Target: a formation energy of -0.93 eV/atom, within 0.03 eV/atom. Candidates: 15 crystals that contain mercury. Each is calculated with LDA in GPAW 26.7.0, one at a time. The table below gives the known mean atomic mass for each candidate.

```
candidate,mean atomic mass (u)
ZnHgSe2 (P3m1),105.98
ZnHgSe2 (P-4m2),105.98
Cu2HgI4 (P-42m),119.33
MgBeHgS3 (P3m1),55.01
Hg4TeS3 (P-43m),128.27
Mn4Hg3Pd (Im-3m),115.99
ZnHgSe2 (P6_3mc),105.98
ZnHgTeS (R3m),106.41
CdHgS2 (P-4m2),94.28
Cd3HgTe3S (Ima2),119.08
Mg3Cd4HgS8 (Pm),61.23
V2CdHgO7 (C2),47.90
Cd2Hg2Te2SeS (Pmm2),124.03
MgHg2Te3 (P3m1),134.71
MgZnHgS3 (P3m1),64.41
```

Earlier results for crystals that contain mercury show that those with a higher mean atomic mass mostly have a higher formation energy. This guides the choice.

The first candidate is MgZnHgS3. Its formation energy comes out at -0.87 eV/atom. To bring the value down, a crystal with a lower mean atomic mass is chosen. This is Mg3Cd4HgS8 (61.23 u), which gives -0.95 eV/atom. This crystal is the one that was looked for.